Screening crystals of three elements for a particular mean nearest-neighbour distance

The task is to find, among 10 crystals of three elements, one whose mean nearest-neighbour distance equals 2.841 Å to within 0.030 Å. Candidates are calculated one after another with MACE-MPA-0, using MACE. The mean atomic mass is already known for each candidate and is listed in the following table.

<table>
<tr><th>candidate</th><th>structure</th><th>mean atomic mass (u)</th></tr>
<tr><td>MgNiO2</td><td>Fd-3m</td><td>29</td></tr>
<tr><td>Al4NiCu3</td><td>Im-3m</td><td>45</td></tr>
<tr><td>TiFeCo2</td><td>Heusler</td><td>55</td></tr>
<tr><td>Al3SbP2</td><td>Imm2</td><td>44</td></tr>
<tr><td>MgCu3O4</td><td>Amm2</td><td>35</td></tr>
<tr><td>In2Au2Sn</td><td>P-3m1</td><td>148</td></tr>
<tr><td>Ti3VS6</td><td>R-3</td><td>39</td></tr>
<tr><td>ScBN2</td><td>Pmc2_1</td><td>21</td></tr>
<tr><td>Al2GeO4</td><td>spinel</td><td>27</td></tr>
<tr><td>AuSiAs</td><td>half-Heusler</td><td>100</td></tr>
</table>

In crystals of three elements, as earlier calculations show, a higher mean atomic mass mostly coincides with a larger mean nearest-neighbour distance. The search takes this tendency as its guide.

Beginning with ScBN2, the mean nearest-neighbour distance is found to be 1.720 Å. Too low, then. Moving to a higher mean atomic mass leads to In2Au2Sn (148 u), for which the calculation returns 2.861 Å. The result identifies this crystal as the one sought, which concludes the search.